Out of 11 films with (010) faces we seek one whose ionisation energy is 4.284 eV to within 0.100 eV, computing the ionisation energy for one candidate at a time with PBE+rVV10L in VASP. The structures used here had been relaxed beforehand with a different method, PBEsol.

For each candidate, the table lists the band gap obtained in earlier calculations.

| candidate | crystal structure | film | band gap (eV) |
|---|---|---|---|
| Ca2SnO4(010) | Pbam | 9.7 Å | 2.685 |
| AlGa2As3(010) | Imm2 | 6.0 Å | 0.212 |
| SnPb5Se6(010) | C2/m | 12.9 Å | 0.542 |
| ScAlIn2N4(010) | – | 8 Å, N at the surface | 1.167 |
| Sc5Al5In10Sb4N16(010) | – | 8 Å, Sb at the surface | 0.909 |
| Ge2Sb2Te5(010) | Cm | 6.0 Å | 0.509 |
| ZrHfO4(010) | Pc | 5.0 Å | 3.427 |
| YIn2N3(010) | Immm | 4.8 Å | 0.488 |
| AlGaInAs3(010) | Imm2 | 8.2 Å | 0.963 |
| RbYCdAs2(010) | Cmc2_1 | 15.0 Å | 0.279 |
| PbF2(010) | Pnma | 7.7 Å | 4.346 |

A guide for the search comes from earlier results for films with (010) faces. Within this group, a larger band gap mostly goes with a higher ionisation energy.

Candidate 1 is RbYCdAs2(010), giving 3.509 eV. The value is too low. We move to a larger band gap and take ScAlIn2N4(010) (1.167 eV), which gives 4.899 eV. From the last two points, a straight line suggests a band gap of about 0.774 eV. Among those left, Sc5Al5In10Sb4N16(010) is closest at 0.909 eV. Its result is 5.333 eV. With Sc5Al5In10Sb4N16(010) the value moved away from the target, contrary to the rule of thumb. The band gap evidently does not decide everything, and the search goes on. Because the last result exceeds the target, YIn2N3(010) is taken next for its smaller band gap of 0.488 eV. Its result is 4.080 eV. Assuming a linear relation through the last two results, the target corresponds to a band gap of about 0.557 eV. The remaining candidate closest to this is SnPb5Se6(010), with a band gap of 0.542 eV, and it yields 4.339 eV. The result matches the target of 4.284 eV within the tolerance, and this crystal is the one sought. The search ends after five runs.